Finding the biaxial strain in the (0001) plane that gives K5CuSe3 (P-62m) a desired mean nearest-neighbour distance

To find out which biaxial strain in the (0001) plane gives K5CuSe3 (P-62m) a mean nearest-neighbour distance of 2.916 Å, within 0.002 Å, we carry out a series of PET-OMat-S calculations in UPET 0.3.1. Calculations are available only at the following settings: -1.5, -0.75, 0, +0.75 and +1.5 %.

A first calculation at 0 % yields 2.906 Å.
With the result too low, we can rely on a simple physical fact: stretching a crystal usually moves its atoms apart. The setting that this suggests next is +0.75 %, and it gives 2.917 Å.
Since this agrees with 2.916 Å within the tolerance, the search is complete after two runs.